So we have 12 crystals with the rock-salt structure to pick from. Target density: 6.263 g/cm³, tolerance 0.200 g/cm³. Calculations are LDA in the unnamed plane-wave code, one crystal at a time. What we know going in is the mean atomic mass of every candidate:

```
candidate  mean atomic mass (u)
CaSe                      59.52
TiC                       29.94
InP                       72.90
InSb                     118.29
CdS                       72.23
KCl                       37.27
InAs                      94.87
FeO                       35.92
CaZn                      52.73
AgI                      117.39
TiH                       24.44
NaF                       20.99
```

For crystals with the rock-salt structure, a higher mean atomic mass mostly goes with a higher density. That is what earlier results show. So it guides our choice.

First candidate: InSb. Result: 7.346 g/cm³. The value is too high, so we move to a lower mean atomic mass. We take InAs (94.87 u) and get 7.167 g/cm³. Above target. Next is InP, whose mean atomic mass is lower, at 72.90 u. We get 6.086 g/cm³. That is close enough to 6.263 g/cm³. We are done after three runs.